Choosing the biaxial strain in the (0001) plane at which AlIn3As3N (P3m1) attains a required mean nearest-neighbour distance

At which biaxial strain in the (0001) plane does the mean nearest-neighbour distance of AlIn3As3N (P3m1) reach 2.393 Å, to within 0.001 Å? Calculations with r2SCAN in the unnamed plane-wave code are used to find out. A run may be requested at -1.2, 0, +1.2 and +2.4 %, but not at any other setting.

The search starts at +2.4 %. The result there is 2.422 Å. The current value is too high. It is known that stretching a crystal usually moves its atoms apart, so the appropriate next step is 0 %, for which the value is 2.403 Å. Drawing a straight line through the last two results, we expect the target at about −1.3 %. The nearest setting we can use is −1.2 %. It gives 2.393 Å. This is within the tolerance of the target, and the search is complete.

Below, the runs just described are listed in the order in which they took place.

\begin{tabular}{lr}
\hline
strain (\%) & mean nearest-neighbour distance (Å) \\
\hline
2.4 & 2.422 \\
0 & 2.403 \\
-1.2 & 2.393 \\
\hline
\end{tabular}